To find a crystal with a minimum direct gap of 1.25 eV (within 0.07 eV) among 12 crystals that contain selenium, I ran HSE06@PBE calculations in GPAW, one candidate after another. I should mention that the crystal structures were relaxed beforehand with PBEsol, not with the method used here. Here are the candidates with their mean atomic mass, which we already know:

```
candidate           mean atomic mass (u)
YAlSe3 (R-3c)                       70.6
Cd2SeS (P6_3mc)                     84.0
Cd8SeS7 (P3m1)                      75.2
Zn4TeSe3 (P-43m)                    78.3
Rb2Se3 (Cmc2_1)                     81.6
MgPbSe2 (R3m)                       97.4
Pb3Se2S (P-3m1)                    135.3
ZnCd3Se2S2 (Pm)                     78.1
Zn3CdSe2S2 (P3m1)                   66.3
ZnBeSe2 (P3m1)                      58.1
Ge3Sn3Te3SeS2 (Cm)                  91.7
Ag2Se (Cmcm)                        98.2
```

I chose candidates with one trend in mind: in earlier results for crystals that contain selenium, those with a higher mean atomic mass tend to have a smaller minimum direct gap.

Zn4TeSe3 was calculated first and gave a minimum direct gap of 2.05 eV. Being above the target, this pointed towards a higher mean atomic mass, so I took Ag2Se next, with a mean atomic mass of 98.2 u, and got 1.29 eV. So this is the crystal in question, and the search ended after two runs.